One at a time, 13 crystals of space group Pmmm are calculated with RPBE in SIESTA 5.4.2 until one reaches a mean nearest-neighbour distance of 2.4149 Å, within 0.0300 Å.

The mean atomic mass is already known for every candidate:

\begin{tabular}{lr}
\hline
candidate & mean atomic mass (u) \\
\hline
HfMoO4F2 & 47 \\
Cd3TeC & 95 \\
MoSnO4F2 & 40 \\
ZrWO4F2 & 47 \\
HfSi2SnO8 & 40 \\
NbCoIrRu & 111 \\
ZrTaSi2 & 82 \\
ZrNbSi2 & 60 \\
CoIrRuW & 134 \\
Si2GeSnO8 & 31 \\
TiSi2SnO8 & 29 \\
Cd3SeC & 86 \\
Cd3CS & 76 \\
\hline
\end{tabular}

Earlier results for crystals of space group Pmmm show that a higher mean atomic mass mostly goes with a larger mean nearest-neighbour distance. This guides the choice.

First calculated is CoIrRuW: 2.6755 Å. Since the result lies above the target, NbCoIrRu comes next, with a lower mean atomic mass of 111 u. Its value is 2.7062 Å. The result for NbCoIrRu moved away from the target, against the rule of thumb, so the mean atomic mass is not all that counts. The search goes on. A lower mean atomic mass should lower the result, so Cd3SeC (86 u) follows and gives 2.4334 Å. This crystal is the one sought, and the search ends.